This section seeks the strain along [0001] under uniaxial stress at which CrSe (wurtzite) attains a transverse strain of 1.13 %, to within 0.10 %, using PBE as implemented in VASP. Calculations are available only at -2, -1, +1 and +2 %, so the answer can be given only in terms of these settings.

At +2 %, the initial run produces −1.05 %.

It is established that a crystal that is stretched in one direction usually shrinks across it. As the value found up to this point is too low, the search continued at −1 %, where the calculation gave 0.56 %.

Drawing a straight line through the two most recent runs places the target at roughly −2.1 %, so the next run is made at the nearest available setting, −2 %, and gives 1.13 %.

This lies within the tolerance of the target, and the search therefore ends here.